## Adjusting biaxial strain in the (0001) plane to reach a target band gap in Ga3InSe3S (P3m1)

Calculations at the HSE06@PBE level in GPAW 26.7.0 are used here to find at which biaxial strain in the (0001) plane the band gap of Ga3InSe3S (P3m1) equals 1.419 eV, within 0.040 eV. The crystal structures used here had been relaxed beforehand with r2SCAN+D3(BJ). At present, the calculations can be carried out at -1, 0, +1 and +2 % only.

Starting at +2 %, the calculation gives 0.931 eV. Too low at the extreme setting means the remaining settings are all on one side. The next run uses +1 % and returns 1.175 eV. From the last two runs, a straight line puts the target at about 0.0 %. Closest to that is 0 %, with a result of 1.413 eV. With this result inside the tolerance, no further runs are needed.